**Finding a crystal with a given shear modulus among crystals that contain hafnium**

Which of 14 crystals that contain hafnium has a shear modulus of 99.8 GPa, within 3.0 GPa? We calculate the shear modulus with SevenNet-0+D3(BJ) in SevenNet 0.13.0, one candidate at a time.

Earlier calculations provide the formation energy of all candidates, listed here.

```
candidate         structure  formation energy (eV/atom)
HfPdGe         half-Heusler                     -0.7213
HfSiN2O                  Cc                     -1.9324
Zr3HfS8               P-43m                     -1.5524
HfSnSe2S2                Pm                     -1.0027
HfTiSe4                P2_1                     -1.1331
Zr3Hf2O10              R-3m                     -3.4698
HfSi2SnO8             I-4m2                     -2.7517
HfSnCl8                  P2                     -1.5751
HfZn2O4              spinel                     -2.2341
MgHf2ZnO6                R3                     -2.9886
Hf3Se2S4                 Cm                     -1.5883
Hf2Ti2Br3N4Cl            Pm                     -1.7458
Hf3Se2S4              P-3m1                     -1.5870
Hf2Ti2BrN4Cl3            Pm                     -1.8005
```

Earlier results for crystals that contain hafnium show that those with a higher formation energy mostly have a lower shear modulus, and we use this to guide the choice.

Starting with Hf3Se2S4 (Cm), we obtain 25.1 GPa.

Since the result is below the target, the next candidate should have a lower formation energy. We choose Zr3Hf2O10 (-3.4698 eV/atom), which gives 98.8 GPa.

This crystal meets the target within the tolerance, and no further candidates need to be checked.